Target: a Grüneisen parameter of 2.5, within 0.1. Candidates: 12 crystals that contain ruthenium. Method: PBEsol in VASP, one crystal per run.

Earlier calculations give the following values of bulk modulus for the candidates:

| candidate | structure | bulk modulus (GPa) |
|---|---|---|
| ZrNiRuSi2 | I-4m2 | 197.38 |
| Sr2RuH6 | Fm-3m | 52.59 |
| LuZrRu2 | Heusler | 172.87 |
| Ru2Si | P-62m | 272.22 |
| Ba2RuH6 | Fm-3m | 45.17 |
| TiAlRu2 | P4/mmm | 227.81 |
| RuOs3Si4 | Im-3m | 306.65 |
| IrRu2 | CdI2 type | 362.09 |
| RuS2 | Pa-3 | 197.30 |
| Ti2AlRu | P4/mmm | 160.68 |
| Ru3OsSi4 | Im-3m | 287.14 |
| Al2RuOs | P4/mmm | 237.97 |

Among crystals that contain ruthenium, a higher bulk modulus has mostly gone with a larger Grüneisen parameter in earlier results, and this guides which candidate to try next.

First up is Ru2Si, with a calculated Grüneisen parameter of 2.0. That is below the target, so the next candidate should have a higher bulk modulus: IrRu2, whose bulk modulus is 362.09 GPa. It gives 2.5. This crystal falls within the tolerance of the target, so the search ends with it.